**Matching a target degree of spin polarisation near the Fermi level among crystals of space group P3m1**

Question: which of 11 crystals of space group P3m1 reaches a degree of spin polarisation near the Fermi level of 40 %, within 3 %? Candidates are taken one by one and calculated with LDA in GPAW. For every candidate the mean atomic mass is known in advance. It is given in the table below.

```
candidate	mean atomic mass (u)
NbVTeS3	61
CaMn2AsP	51
CoNiCu	60
CoIrRu	117
NiCu	61
HfTiVO6	41
Al2Co2Ni	46
ZnCoO2	39
HfTiNbO6	46
LaMn2BiSb	116
MnSiSb2	82
```

Among crystals of space group P3m1, a higher mean atomic mass has mostly gone with a lower degree of spin polarisation near the Fermi level in earlier results. The search uses this to pick candidates.

1. First calculated: CoNiCu, giving 64 %.
2. Above the target. Next is MnSiSb2, with a mean atomic mass of 82 u, which is higher. The calculation gives 45 %.
3. Too high, so a higher mean atomic mass is wanted next. LaMn2BiSb, with 116 u, gives 7 %.

After three runs, the search ends without a match. The results so far, together with the rule that guided the search, place the wanted mean atomic mass between 82 u and 116 u, but none of the untried candidates falls in that range. The closest result was that of MnSiSb2, at 45 %.